**Tuning the density of ThPbI6 (P-31c) through the share of I replaced by Br**

To find where the density of ThPbI6 (P-31c) equals 5.322 g/cm³ within 0.010 g/cm³, we vary the share of I replaced by Br and calculate each setting with r2SCAN in the unnamed plane-wave code. We compute this quantity only at 0, 16.7, 66.7, 91.7 and 100 %.

A first calculation at 100 % gives 5.095 g/cm³. The search starts at one end of the range, where the value turns out too low. The remaining settings all lie on one side, and the run with 91.7 % returns 5.112 g/cm³. Since the step points in the right direction but is too small, the next run is at 16.7 %. It yields 5.316 g/cm³. This run satisfies the tolerance and completes the search.

The following table collects every run in the order we carried it out.

<table>
<tr><th>share replaced (%)</th><th>density (g/cm³)</th></tr>
<tr><td>100</td><td>5.095</td></tr>
<tr><td>91.7</td><td>5.112</td></tr>
<tr><td>16.7</td><td>5.316</td></tr>
</table>